The question addressed here was at which biaxial strain in the (010) plane the volume per atom of TaReMo2S8 (Pmm2) would equal 17.759 Å³ to within 0.040 Å³. It was answered with PBE+D3(BJ) calculations in VASP. The grid of settings comprised -1, 0, +1 and +2 % only.

The search began at 0 %, where the value was 17.486 Å³. The value obtained so far was too low. Since stretching a crystal usually gives it more volume, the next run used +1 %, which gave 17.775 Å³. This agreed with the target of 17.759 Å³ within the tolerance, and no more runs were needed after two runs.